Which of 12 crystals that contain vanadium has a formation energy of -1.267 eV/atom, within 0.080 eV/atom? To find out, the formation energy is calculated with PBE in Quantum ESPRESSO 7.5 for one candidate at a time. For each candidate, the mean nearest-neighbour distance is already known from earlier calculations, and we list it below.

| candidate | structure | mean nearest-neighbour distance (Å) |
|---|---|---|
| Nb2VN3 | P-6m2 | 2.17 |
| Ti8V2C3N3 | P3m1 | 2.20 |
| NbV2In | Ama2 | 2.62 |
| VCo3N | Pm-3m | 2.03 |
| La2VMnO6 | Fm-3m | 2.10 |
| TiVSi2 | Cmmm | 2.52 |
| Zr2VRe3 | P6_3/mmc | 2.77 |
| TiNbVN3 | P-6m2 | 2.13 |
| V3Co4MoSi4 | P-43m | 2.36 |
| Ta2V3CN4 | P3m1 | 2.12 |
| Nb3V3Mn2 | R3m | 2.60 |
| VGaO4 | Cmmm | 1.89 |

The search is guided by a trend seen in earlier results for crystals that contain vanadium, namely that those with a larger mean nearest-neighbour distance mostly also have a higher formation energy.

The search opens with Ti8V2C3N3, which gives -0.972 eV/atom.

We are above the target, so a crystal with a smaller mean nearest-neighbour distance comes next. For La2VMnO6, with 2.10 Å, the value is -2.662 eV/atom.

The linear estimate from the last two results is a mean nearest-neighbour distance of about 2.18 Å. Among the remaining crystals, Nb2VN3, with 2.17 Å, is nearest, and its value is -1.119 eV/atom.

If the value changed linearly with the mean nearest-neighbour distance, the target would lie at about 2.16 Å. Of the candidates still open, TiNbVN3 (2.13 Å) is the closest, and it gives -1.214 eV/atom.

This crystal therefore meets the target of -1.267 eV/atom within the tolerance, and the search ends after four runs.